# On the density of crystals of three elements and the choice of a crystal with a set value

Among 11 crystals of three elements, a crystal with a density of 4.4 g/cm³, within 0.4 g/cm³, was sought by calculating the density of one candidate after another with r2SCAN in VASP. The table below gives the known mean atomic mass of every candidate.

```
candidate	structure	mean atomic mass (u)
Mg2ZnTl	F-43m	80
ScBiO3	P3m1	60
Hf3SnO8	C222	65
TiFeO3	R-3	30
Ga2InN3	P3m1	49
Fe2TeSe3	Pm	79
AlBP2	P3m1	25
ZnSiCl6	R-3	38
Fe3Co3Pt2	P-4m2	92
AlIn3O4	Amm2	54
TaWN2	P-3m1	98
```

In earlier results for crystals of three elements, the mean atomic mass and the density mostly rise together, and this relation guided which candidate came next. The initial candidate, ScBiO3, has a calculated density of 7.5 g/cm³. As the value is above the target, ZnSiCl6 is chosen next for its lower mean atomic mass of 38 u, and it gives 3.1 g/cm³. Drawing a straight line through the last two points suggests a mean atomic mass of roughly 44 u, and Ga2InN3, at 49 u, is the closest candidate left. Its value is 6.4 g/cm³. The search ended without a match. Taken together, the results and the rule that guided the search place the sought crystal at a mean atomic mass between 38 u and 49 u, yet none of the remaining candidates falls within that interval. The closest value obtained was that of ZnSiCl6, at 3.1 g/cm³.